This workflow searches for the strain along the line at right angles to a shortest lattice vector under uniaxial stress that brings the minimum direct gap of BiSbTe2Se (single layer) to 0.935 eV (tolerance 0.010 eV). Each run is a PBE calculation in FLEUR. These calculations start from structures that had already been relaxed with r2SCAN. No intermediate settings are available, as runs are limited to 0, +1.5, +3 and +4.5 %.

The search begins with a run at 0 %. The result is 0.997 eV. The first run used a setting at the end of the available range, and its result was too high. Only settings on one side therefore remain, and the next to try is +3 %, which gives 0.846 eV. The last two runs, joined by a straight line, point to about +1.2 %. Running at the nearest available setting, +1.5 %, gives 0.936 eV. This meets the target of 0.935 eV within the tolerance, which concludes the search.